Here, 13 point defects in crystals that contain silicon are candidates, and the task is to find one whose maximum gap near the Fermi level is 2.023 eV, within 0.070 eV. Maximum gap near the Fermi level is calculated for each in turn with PBEsol in CP2K.

For the candidates, earlier calculations provide the distance to the site's neighbours listed here.

| candidate | crystal structure | defect | mean distance to neighbours (Å) |
|---|---|---|---|
| SiGe3O8 | P2/m | 12.5% Cl | 2.5786 |
| Si5Ge | Imm2 | 10% As | 2.4492 |
| VCoSi | half-Heusler | 25% Pd | 2.4473 |
| Si4Ge5Sn | Cm | Al-doped, cell of 30 atoms | 2.4785 |
| Si7Sn | P-4m2 | 7.14% Ga | 2.4066 |
| ZrSiGeSnO8 | Pm | 6.25% N | 2.0185 |
| SiGe | Imm2 | 10% S | 2.8548 |
| Si7Ge | Pm | P-doped, cell of 32 atoms | 2.3661 |
| Si11Ge | P-4m2 | 4.55% Al | 2.4472 |
| Ti2Si3C5 | R3m | 20% N | 1.9516 |
| Ba2SiO4 | Pnma | Sn-doped, cell of 28 atoms | 1.9636 |
| SnSiO4 | P2_1 | 6.25% F | 1.9861 |
| TiSiC2 | P6_3mc | 12.5% Sb | 2.1321 |

The choice is guided by earlier results for point defects in crystals that contain silicon: those with a larger distance to the site's neighbours mostly have a smaller maximum gap near the Fermi level.

The first candidate is Sn-doped Ba2SiO4, with a maximum gap near the Fermi level of 3.385 eV.

Since the result is too high, P-doped Si7Ge is chosen for its larger distance to the site's neighbours (2.3661 Å). It gives 0.278 eV.

A straight line through the last two results puts the target at a distance to the site's neighbours of about 2.1400 Å. Of those left, TiSiC2 with 12.5% Sb comes nearest (2.1321 Å), and it gives 0.952 eV.

Since the result is too low, SnSiO4 with 6.25% F is chosen for its smaller distance to the site's neighbours (1.9861 Å). It gives 1.983 eV.

The search is complete, since this crystal's result is within the tolerance.